### Finding the share of As replaced by Sb at which GaIn4As5 (Imm2) reaches a chosen lattice parameter c

The aim here is to find the share of As replaced by Sb at which the lattice parameter c of GaIn4As5 (Imm2) reaches 5.9697 Å, within 0.0200 Å. This is done with calculations using LDA in CP2K. Calculations can only be carried out at the following settings: 0, 40, 60, 80 and 100 %.

The search starts at 100 %, where the result is 6.3748 Å. Since the first result was too high and it came from the setting at the very end of the range, the search had to move in the only direction left. This led to 60 %, which gave 6.1997 Å. The last two results suggest, using a straight line, that the target lies at about 7 %. The run at 0 %, the nearest available setting, gives 5.9590 Å. The result is within the tolerance, so the search is complete after three runs.